### Search among tantalum-doped crystals that contain oxygen by change in volume per atom

Among 12 tantalum-doped crystals that contain oxygen, the aim is a change in volume per atom of -1.134 % within 0.200 %. Candidates are calculated one after another with PBEsol in VASP.

For each candidate, earlier calculations provide the distance to the site's neighbours:

| candidate | crystal structure | defect | mean distance to neighbours (Å) |
|---|---|---|---|
| BaSrZrTiO6 | F-43m | Ta-doped, cell of 40 atoms | 1.9805 |
| MgZnSnO4 | Imma | Ta-doped, cell of 28 atoms | 1.8712 |
| Zr2SiGeO8 | I-4 | Ta-doped, cell of 24 atoms | 2.1568 |
| ZnO | wurtzite | Ta-doped, cell of 36 atoms | 1.8858 |
| IrO2 | P4_2/mnm | Ta-doped, cell of 24 atoms | 1.9803 |
| Sr2HfTiO6 | I4/m | Ta-doped, cell of 40 atoms | 1.9934 |
| WMoO6 | P4/n | Ta-doped, cell of 32 atoms | 1.9263 |
| Sr3V2O8 | R-3m | Ta-doped, cell of 26 atoms | 1.8419 |
| BaSrCr2O6 | Fm-3m | Ta-doped, cell of 40 atoms | 1.9667 |
| Nb2O5 | C2/m | Ta-doped, cell of 28 atoms | 1.9986 |
| CaCdMo2O8 | I-4 | Ta-doped, cell of 24 atoms | 1.8785 |
| Ba2TiRuO6 | Fm-3m | Ta-doped, cell of 40 atoms | 1.9868 |

Earlier results for tantalum-doped crystals that contain oxygen show that those with a larger distance to the site's neighbours mostly have a smaller change in volume per atom. This guides the choice of candidates. The search begins with Ta-doped Sr3V2O8, which gives 3.140 %. Too high. Moving to a larger distance to the site's neighbours, the next choice is Ta-doped Nb2O5 (1.9986 Å), which yields -0.069 %. This is too high, so a crystal with a larger distance to the site's neighbours comes next: Ta-doped Zr2SiGeO8, whose distance to the site's neighbours is 2.1568 Å. It gives -1.204 %. This is the crystal that was looked for, and the search ends here.